### Finding a crystal with the right net spin moment per atom among crystals that contain manganese

Here there are 11 crystals that contain manganese, and the goal is the one whose net spin moment per atom comes to 1.010 μB, within 0.030 μB. Each candidate is calculated separately with PBEsol, using SIESTA. The starting point is a set of structures relaxed with PBE, a different method from the one behind these results.

Earlier calculations provide the density of states near the Fermi level for all of the candidates, collected in this table:

```
candidate  structure  DOS within 0.2 eV of the Fermi level (states/eV per atom)
MnCoGe      P6_3/mmc                                                       0.77
MnMoB2        I4_1md                                                       0.48
MnGaFePt       F-43m                                                       1.05
BaMnPbBi        Imm2                                                       0.63
Mn6GaBi        P-6m2                                                       0.95
MnSi           P2_13                                                       0.66
NbMnBi2        P-3m1                                                       0.52
La2MnFeO6     P4/mmm                                                       0.31
Mn2P           P-62m                                                       0.90
MnMo            Cmmm                                                       0.98
SrMn2Si2        P4mm                                                       0.59
```

Earlier results for crystals that contain manganese show that a higher density of states near the Fermi level mostly goes with a larger net spin moment per atom, and we use that to pick the next candidate. The first candidate is Mn2P, with a net spin moment per atom of 1.177 μB. We're above the target, so we pick MnCoGe, whose density of states near the Fermi level of 0.77 states/eV per atom is lower. That gives 1.022 μB. So the search stops here, since this crystal is the one we were after, found after two runs.